# Search over biaxial strain in the (0001) plane for a target strain normal to the plane in W2C (CdI2 type)

Task for W2C (CdI2 type): tune the biaxial strain in the (0001) plane until the strain normal to the plane hits -0.7 %, within 0.2 %. All runs use r2SCAN in the unnamed code. The only settings we can calculate are -1.6, -0.8, +0.8 and +1.6 %.

Starting point +1.6 %. Result: -1.4 %. We know that a crystal that is stretched in a plane usually gets thinner across it. With the value too low, the next setting is -0.8 %, and it returns 0.8 %. From the last two runs a straight line gives roughly +0.84 %. We take +0.8 % as the nearest setting. Result: -0.8 %. The value is close enough to -0.7 %, so the search closes after three runs.